The band gap of crystals of space group I-42m and the search for a wanted value

The target is a band gap of 2.6 eV, with a tolerance of 0.1 eV, and the candidates are 13 crystals of space group I-42m. Their band gap is calculated one by one with r2SCAN in the unnamed plane-wave code.

Earlier calculations give the mean nearest-neighbour distance for each candidate, as shown in the following table.

```
candidate	mean nearest-neighbour distance (Å)
Ga4GeSn3	2.693
LaScAl2O6	1.975
MgAg2GeTe4	2.688
Ga2TlCuTe4	2.690
ZnAu2SiS4	2.265
Al3InP4	2.392
SrCaTi2O6	2.066
Mg2GaAuS4	2.354
Na4ZnHg3As4	2.809
Zn2GaAgSe4	2.454
LiGa2CuTe4	2.606
Zr2HfSnO8	2.036
Ga4SbAsP2	2.431
```

For crystals of space group I-42m, it is known from earlier results that the mean nearest-neighbour distance and the band gap mostly move in opposite directions: those with a larger mean nearest-neighbour distance tend to have a smaller band gap. This served as a guide in choosing.

Starting with Zr2HfSnO8, the calculated band gap is 4.4 eV. The value exceeds the target, and the search therefore moves to a larger mean nearest-neighbour distance. For Al3InP4, with a mean nearest-neighbour distance of 2.392 Å, the result is 2.0 eV. A linear estimate from the two most recent results places the target near a mean nearest-neighbour distance of 2.303 Å. Among the crystals left, ZnAu2SiS4, with 2.265 Å, is closest and yields 0.8 eV. With ZnAu2SiS4, the result moved in the direction opposite to the one suggested by the mean nearest-neighbour distance. The rule of thumb is thus only approximate, and the search proceeds. With the result too low, SrCaTi2O6 is chosen next for its smaller mean nearest-neighbour distance of 2.066 Å. It gives 2.6 eV. The result agrees with the target of 2.6 eV within the tolerance, and the search among the crystals ends here.